How to search crystals of three elements for a target formation energy

The task is to pick, from 9 crystals of three elements, a crystal whose formation energy is -0.42 eV/atom, give or take 0.07 eV/atom. Each candidate is calculated in turn with PBE, using SIESTA. The following table gives the mean atomic mass of each candidate. These values are known before the search begins.

```
candidate           mean atomic mass (u)
HfTiC2 (P4/mmm)                       63
SbPO5 (C2/c)                          33
ReWB (Fmmm)                          127
Ti3AlC2 (P6_3/mmc)                    32
Mg2Cd3O5 (R3m)                        47
CdSiO3 (Cm)                           38
CuAg2Sn (P-6m2)                       99
CrFeB (Fmmm)                          40
CoCu2Pt (P2/m)                        95
```

Earlier results for crystals of three elements show that those with a higher mean atomic mass mostly have a higher formation energy as well. We can use this to guide our choice among the candidates. We begin the search with CdSiO3. The result is -1.72 eV/atom. Too low. So the next pick has a higher mean atomic mass. CuAg2Sn, with 99 u, gives 0.21 eV/atom. The result is above the target. Moving to a lower mean atomic mass leads to HfTiC2, whose mean atomic mass is 63 u. The calculation gives -0.91 eV/atom. Since the value is too low, a crystal with a higher mean atomic mass is chosen next. This is CoCu2Pt, with 95 u, and it gives 0.01 eV/atom. The search has now run its course without finding the crystal it was looking for. Based on the results and the rule we followed, the mean atomic mass of that crystal should lie between 63 u and 95 u. The remaining candidates all lie outside this range. For reference, the closest result was that of CoCu2Pt, at 0.01 eV/atom.